The task was to identify which of 11 crystals that contain germanium has a density of 5.56 g/cm³ within 0.20 g/cm³. The density was computed successively for individual candidates with SG4 in VASP 6.6.1. The known values of the mean atomic mass for the candidates are given in the following table.

| candidate | structure | mean atomic mass (u) |
|---|---|---|
| TaV2MoGe2 | P4mm | 87.34 |
| In4GeSb2Te | I-42m | 112.88 |
| SrPd2Ge2 | I4/mmm | 89.14 |
| Cd2GeSnP4 | P1 | 67.51 |
| HfTaV2Ge2 | P4mm | 101.10 |
| ZrTa3Si3Ge | Pm | 98.87 |
| Zn2GeO4 | I-42d | 38.20 |
| BaAlGeF | P4/nmm | 63.98 |
| Cd2GeSnP4 | I-4 | 67.51 |
| Cd2GeSnP4 | Aem2 | 67.51 |
| GeB | Iba2 | 41.72 |

Earlier results for crystals that contain germanium show that those with a higher mean atomic mass mostly have a higher density. This trend was used to guide the choice among the candidates.

We began with ZrTa3Si3Ge, for which the density is 10.39 g/cm³. Since the result is too high, GeB, whose mean atomic mass is lower at 41.72 u, was calculated next, giving 5.46 g/cm³. This agrees with the target of 5.56 g/cm³ within the tolerance, so this crystal is the one sought, identified after two runs.